# Matching a prescribed formation energy within a set of crystals of space group R-3m

Using VASP with PBE, I determine which of 15 crystals of space group R-3m has a formation energy of -2.6806 eV/atom, to within 0.0800 eV/atom, by calculating one candidate after another.

Before starting, I collect the known mean nearest-neighbour distance of each candidate from earlier calculations in a table.

| candidate | mean nearest-neighbour distance (Å) |
|---|---|
| HgSn3S4 | 2.88 |
| Co4NiSi10 | 2.31 |
| ZrHf2Ti2N5 | 2.20 |
| GaPd3BiS2 | 2.53 |
| NaLiP2F12 | 1.70 |
| Al2PCl | 2.62 |
| Co2RhIr | 2.60 |
| Li7Cu2N3 | 1.99 |
| ZrCr4N5 | 2.10 |
| Y4GaN5 | 2.38 |
| RbLi6BiO6 | 2.08 |
| Hf2Sn3O10 | 2.20 |
| GeSnO2 | 2.44 |
| AlCu | 2.61 |
| InAlN2 | 2.16 |

Among crystals of space group R-3m, a larger mean nearest-neighbour distance has mostly gone with a higher formation energy in earlier results. I let this guide my choice.

I begin with Co4NiSi10 and obtain a formation energy of -0.4612 eV/atom. Since the result exceeds the target, I choose Li7Cu2N3, with a smaller mean nearest-neighbour distance of 1.99 Å. It yields -0.3512 eV/atom. With Li7Cu2N3, the value moved away from the target. This shows that the mean nearest-neighbour distance is not the only thing that counts. I continue. Since the result exceeds the target, I choose NaLiP2F12, with a smaller mean nearest-neighbour distance of 1.70 Å. It yields -2.7144 eV/atom. That matches the target of -2.6806 eV/atom within the tolerance, and I stop after three runs.